Using Stillinger-Weber in LAMMPS, I calculate the density of one candidate at a time until one of 10 crystals of space group Cm that contain selenium reaches 5.508 g/cm³, within 0.100 g/cm³.

As a guide, here is the known mean atomic mass of each candidate.

| candidate | mean atomic mass (u) |
|---|---|
| Cd6TeSe3S2 | 91.9 |
| ZnCd5SeS5 | 72.2 |
| Zn2Cd3TeSe4 | 91.1 |
| Hg7Te5SeS | 153.8 |
| Cd6TeSe4S | 95.8 |
| Zn5Cd3Se3S5 | 66.3 |
| Hg5SeS4 | 121.0 |
| Zn6Se5S | 68.3 |
| Zn3CdTeSe3 | 84.1 |
| Zn4TeSe3 | 78.3 |

Among crystals of space group Cm that contain selenium, a higher mean atomic mass mostly goes with a higher density, as earlier results show. This tells me which candidate to try.

My first calculation is for Zn5Cd3Se3S5, and it gives 4.849 g/cm³.

Too low, so the next candidate should have a higher mean atomic mass. I pick Zn3CdTeSe3, with 84.1 u, which gives 5.512 g/cm³.

This is the crystal I was looking for, so the search ends here.